Calculations with PBEsol, performed in VASP, are used to find the pressure that brings the mean nearest-neighbour distance of ScZnAlC2 (P-4m2) to 2.165 Å within 0.003 Å. The set of settings for which runs are possible is limited to 0, 4, 8 and 12 GPa.

Starting at 0 GPa, the calculation yields 2.201 Å.

Because pressure usually brings the atoms closer together, and the current value is too high, the search was moved to 8 GPa. There, 2.164 Å was obtained.

The result therefore agrees with the target of 2.165 Å within the tolerance, so no further runs were made. In total, two runs were required.

By interpolating between the calculated points, a setting of about 7.78 GPa is estimated for a value of exactly 2.165 Å.